We search 16 crystals that contain strontium for one whose band gap equals 4.185 eV within 0.400 eV. Each candidate in turn gets a calculation with GLLB-SC in GPAW 26.7.0. PBEsol provides the relaxed crystal structures that these calculations start from.

The following table shows the mean atomic mass, known in advance for every candidate.

```
candidate          mean atomic mass (u)
SrMgF4 (R-3m)                        31
Sr2TiPbO6 (P4mm)                     53
Sr2SnO4 (I4/mmm)                     51
Sr2SeSO2 (Cc)                        53
SrCa2F6 (P-3m1)                      31
SrCdF4 (R-3m)                        46
Sr2ZnWO6 (P2_1/c)                    52
SrMgSe2 (R-3m)                       67
SrTiO3 (Amm2)                        37
SrSbBr (Fdd2)                        96
Sr2BN2Cl (R-3m)                      42
Sr3CaZn2N4 (Amm2)                    49
SrCO3 (R-3c)                         30
SrZr2PbO6 (I-42m)                    57
SrZrO3 (Cmcm)                        45
SrClF (P4/nmm)                       47
```

Earlier results for crystals that contain strontium show that those with a higher mean atomic mass mostly have a smaller band gap, and this guides the choice of the next candidate.

We begin with SrZrO3 and obtain 6.699 eV. The result lies above the target. We therefore turn to SrZr2PbO6, whose mean atomic mass of 57 u is higher, and obtain 5.843 eV. Too high, so we pick a crystal with a higher mean atomic mass, namely SrMgSe2 at 67 u. It yields 4.266 eV. That matches the target of 4.185 eV, and the search stops after three runs.